Calculations with MACE-MPA-0+D3(BJ) in MACE are carried out on 10 crystals that contain aluminium, one at a time, to find one with a Young's modulus of 89.4 GPa, within 5.0 GPa.

Earlier calculations provide the volume per atom for every candidate, as summarised in the following table.

| candidate | structure | volume per atom (Å³) |
|---|---|---|
| LiAlCd2Te4 | I-42m | 31.91 |
| Al3Ga2InAs5P | Cm | 23.22 |
| ZnAl4As4Se | R3m | 22.73 |
| K2LaAlTe4 | C2/m | 33.44 |
| AlCd2CuTe4 | I-42m | 30.95 |
| Zn2AlGa2InO8 | Cm | 11.13 |
| Al3InHg2Te8 | C2 | 32.98 |
| BaZrAl2O6 | P4/mmm | 10.64 |
| Al5InAs2P4 | P1 | 21.79 |
| AlFeBi2O6 | R3 | 11.98 |

In earlier results for crystals that contain aluminium, those with a larger volume per atom have mostly shown a lower Young's modulus. The search makes use of this relation when selecting candidates. The first candidate is Al5InAs2P4, whose Young's modulus comes out as 104.2 GPa. The value lies above the target. The search therefore moves to Al3Ga2InAs5P, whose volume per atom of 23.22 Å³ is larger, and obtains 89.4 GPa. This is the crystal that was sought, and the search concludes here.